The task is to find the share of Se replaced by S at which SrSe (rock salt) has a Young's modulus of 74.6 GPa, to within 0.3 GPa. Calculations with PET-OMAD-S+D3(BJ), run in UPET, are used for this. The admissible settings are 0, 25, 50, 75 and 100 %, and no values between them are computed.

Starting at 50 %, the calculation gives 78.5 GPa.

This is too high. One run does not show which direction to take, so a second run is made at 100 %, giving 86.2 GPa.

From a linear estimate based on the last two runs, the target should be reached at roughly 25 %. The nearest available setting is 25 %, so the next run is made there. It gives 75.2 GPa.

The change was in the right direction but too small. Going on to 0 % gives 74.4 GPa.

This is within the tolerance, so the search ends.

By interpolation, 74.6 GPa itself corresponds to about 6.2 %.